# Matching a desired minimum direct gap within a set of crystals that contain magnesium

Which of 9 crystals that contain magnesium has a minimum direct gap of 1.67 eV, within 0.07 eV? We answer this by calculating candidates one by one with LDA in CP2K 2026.2. Earlier calculations give the formation energy for every candidate, as listed in the following table.

| candidate | structure | formation energy (eV/atom) |
|---|---|---|
| CsKMgS2 | P-4m2 | −0.912 |
| MgAg2GeSe4 | I-4 | −0.393 |
| MgZn2CdO4 | Amm2 | −1.721 |
| MgPbSe2 | R3m | −0.731 |
| MgHgS2 | P3m1 | −0.845 |
| Mg2TeSe | I-42d | −0.987 |
| Mg3SeS2 | I-4m2 | −1.343 |
| Mg2SnO4 | spinel | −2.434 |
| Mg6Te5Se | P3m1 | −0.866 |

In earlier results for crystals that contain magnesium, the formation energy and the minimum direct gap mostly move in opposite directions, those with a higher formation energy having a smaller minimum direct gap. We follow this trend in choosing.

A first calculation for Mg2SnO4 yields a minimum direct gap of 2.44 eV.

The value lies above the target, so the next candidate should have a higher formation energy. We choose Mg3SeS2 (−1.343 eV/atom) and obtain 2.65 eV.

Against expectation, Mg3SeS2 moved away from the target, a reminder that the formation energy is only a rough guide. Since the result is too high, we move to MgPbSe2, whose formation energy of −0.731 eV/atom is higher. Its result is 1.71 eV.

That settles the search: this crystal is the one that was looked for.